**CsCl (rock salt): share of Cs replaced by Ag needed for a given mean nearest-neighbour distance**

The share of Cs replaced by Ag is sought at which the mean nearest-neighbour distance of CsCl (rock salt) comes to 3.4582 Å, to within 0.0400 Å. Runs use PBEsol with GPAW. Calculations are available only at 0, 25, 50, 75 and 100 %.

A first calculation at 25 % yields 3.3094 Å.

Since the result falls short of the target and a single run cannot show the direction, 50 % is tried next. The result is 3.1281 Å.

The last two results, joined by a straight line, point to about 4 %. At 0 %, the nearest setting, the result is 3.4457 Å.

With this run the target of 3.4582 Å is reached within the tolerance, after three runs in all.